We look for the pressure at which TaRuS4 (P2_1/c) has a volume per atom of 15.94 Å³, within 0.07 Å³, and run PBE calculations in CP2K to find it. Runs exist only at the following settings: 0, 5, 10 and 15 GPa.

We start at 0 GPa and obtain 17.05 Å³. The value so far is too high. Since pressure lowers the volume per atom, the search moves to 5 GPa, which gives 16.47 Å³. A straight line through the last two runs reaches the target at about 9.6 GPa. The nearest available setting is 10 GPa, which gives 15.98 Å³. This value falls within the tolerance of the target, so the search ends here after three runs.